The question is which biaxial strain in the (001) plane brings the band gap of SiGeSn2O8 (P2/m) to 0.93 eV, with a tolerance of 0.01 eV. It is answered with revPBE+D3(BJ) calculations in CP2K. No runs can be made at settings other than 0, +1.5, +3 and +4.5 %.

The initial run is at 0 %. It gives 1.10 eV. The first run used the setting at one end of the range. Its value was too high. Only settings on one side are left, so +3 % is next. It gives 0.90 eV. The target lies between the results at 0 % and +3 %, so the next run is at +1.5 %. It gives 0.95 eV. None of the available settings reaches 0.93 eV within the tolerance. The target lies between the results of the adjacent settings +1.5 % and +3 %, and +1.5 % is the closer of the two at 0.95 eV. Linear interpolation gives an estimate of about +2.1 %.